### Finding a crystal with a target formation energy among crystals that contain vanadium

This search targets a formation energy of −0.97 eV/atom (within 0.07 eV/atom) among 11 crystals that contain vanadium. I calculate candidates one by one with PBEsol in VASP 6.6.1. I use the known mean atomic mass of the candidates, given below, to guide the search.

| candidate | structure | mean atomic mass (u) |
|---|---|---|
| Ti3V3Si2Ge | P-62m | 47.2 |
| Hf3V2N5 | R-3m | 70.7 |
| V2CoO6 | C2/m | 28.5 |
| Na3VTe4 | P-43m | 78.8 |
| V3GeS8 | Immm | 40.2 |
| V6NiSi | Pm-3 | 49.1 |
| Cs4VGaCl12 | R-3m | 59.9 |
| SrCaZrVO6 | Pmmm | 36.6 |
| VMoO5 | Amm2 | 32.4 |
| VGaO4 | Cmmm | 30.8 |
| HfVSiN | R3m | 67.9 |

In earlier results for crystals that contain vanadium, candidates with a higher mean atomic mass mostly showed a higher formation energy. I choose the next candidate accordingly. For the first candidate, Cs4VGaCl12, the calculation gives −1.56 eV/atom. With the result below the target, I move to HfVSiN, whose mean atomic mass of 67.9 u is higher. The calculation gives −0.94 eV/atom. This crystal matches the target of −0.97 eV/atom within the tolerance, so it is the one I was looking for. The search took two runs.